## Searching crystals of three elements for a target minimum direct gap

Which of 10 crystals of three elements had a minimum direct gap of 5.6 eV, within 0.2 eV? To find out, we calculated the minimum direct gap of one candidate at a time, using WC in SIESTA. For each candidate, the formation energy was available from earlier calculations, and we gathered these values into the table below.

```
candidate  structure  formation energy (eV/atom)
GaAlSb2         P3m1                       -0.12
MgZn2O3        I-4m2                       -1.93
CuAuI2          P3m1                       -0.05
K4LiF5          R-3m                       -2.81
Na4LiF5         R-3m                       -2.82
Sr2CaSe3       P-3m1                       -2.20
TaNbN2            Cm                       -1.53
Al3GaFe2          C2                       -0.27
Rb4LiF5         R-3m                       -2.76
LuAlO3          C2/m                       -3.24
```

Our choice was guided by earlier results for crystals of three elements. In those, a higher formation energy had mostly come with a smaller minimum direct gap. We began with GaAlSb2 and obtained a minimum direct gap of 0.2 eV. Too low. We moved to a crystal with a lower formation energy and chose K4LiF5, at -2.81 eV/atom. Its result was 6.2 eV. From a linear estimate through the last two points, the target lay near a formation energy of -2.54 eV/atom. The nearest candidate left was Rb4LiF5, with -2.76 eV/atom. Its result was 5.7 eV. The value lay within the tolerance, so this crystal was the one, and the search was complete after three runs.